This search covers 9 crystals that contain cadmium. The goal is a band gap of 2.858 eV, within 0.100 eV. Candidates are calculated one at a time with PW91 in FLEUR MaX-R8.1. The structures used here come from an earlier relaxation with PBE. The following table gives the known mean atomic mass of every candidate.

```
candidate	mean atomic mass (u)
CdHg3S4 (P3m1)	105.3
AlIn3Cd2O8 (R-3m)	51.7
CdPbF4 (P4/mmm)	65.9
MnCdTe2 (Pmmm)	105.6
Cd3Pb3B2C2 (P-6m2)	100.4
Cd3HgSeS3 (Pm)	89.1
CdHg4S5 (I-4m2)	107.5
CdF2 (fluorite)	50.1
Cd3HgSeS3 (P3m1)	89.1
```

Among crystals that contain cadmium, a higher mean atomic mass mostly goes with a smaller band gap. This is known from earlier results. It guides the choice of candidates.

Cd3HgSeS3 (P3m1) is calculated first. Its band gap is 0.292 eV. Too low. We move to a lower mean atomic mass and choose CdF2 (50.1 u). The result is 2.908 eV. The result is close enough to the target. This crystal is the answer.